Which of 10 crystals of three elements has a minimum direct gap of 3.44 eV, within a tolerance of 0.10 eV? To answer this, the minimum direct gap is computed for each candidate in turn with HSE06@PBE in GPAW 26.7.0. The crystal structures used in these calculations had previously been relaxed with PBE.

The mean atomic mass of each candidate is already known and is listed in the following table.

| candidate | structure | mean atomic mass (u) |
|---|---|---|
| BaPt2Te3 | P4_12_12 | 151.7 |
| ZnSn2O5 | Cmcm | 47.8 |
| TaAlO4 | Pc | 45.3 |
| Cd2TeSe | P-4m2 | 107.8 |
| KNa2S3 | Amm2 | 30.2 |
| SiSb2O5 | Cmc2_1 | 44.0 |
| K6CdTe4 | P6_3mc | 77.9 |
| LiBS2 | I-42d | 20.5 |
| AgAuF4 | I4/mcm | 63.5 |
| LiAsO2 | R-3m | 28.5 |

For crystals of three elements, the minimum direct gap has been found in most cases to decrease as the mean atomic mass increases, which informs the selection of the next candidate.

The initial candidate, Cd2TeSe, gives a value of 1.08 eV. Because this value is below the target, the next calculation concerns LiAsO2, whose mean atomic mass is lower, at 28.5 u. It returns 2.66 eV. As the result is too low, LiBS2 is chosen next, its mean atomic mass of 20.5 u being lower. It produces 3.40 eV. The value lies within the tolerance of the target, and the crystal sought has been identified after three runs.